Tuning the volume per atom of GdCo4B4 (P4_2/nmc) by strain along [110] under uniaxial stress

Goal: a volume per atom of 9.92 Å³ for GdCo4B4 (P4_2/nmc), within 0.01 Å³, set by strain along [110] under uniaxial stress. All runs are PBE calculations in VASP 6.6.1. Runs are possible only at -1.2, 0, +1.2 and +2.4 %.

Starting at +1.2 % gives 9.86 Å³.

Stretching a crystal usually gives it more volume. As the value is too low, +2.4 % is the next setting to try. It gives 9.92 Å³. The result lies within the tolerance, and no further runs are needed.